Using VASP with PBE, we search for the share of Au replaced by Pd at which the lattice parameter a of Au (fcc) equals 4.10 Å within 0.01 Å. The runs are restricted to 0, 25, 50, 75 and 100 %, and no other settings can be used.

Starting at 100 %, we obtain 3.94 Å. At the extreme setting the value is too low. With no setting further out to try, the search has to continue on the opposite side, and 50 % is the next candidate. Its result is 4.05 Å. A linear estimate from the last two runs puts the target at about 27 %. The nearest setting we can use is 25 %, giving 4.10 Å. The target of 4.10 Å is met within the tolerance, and the search ends here.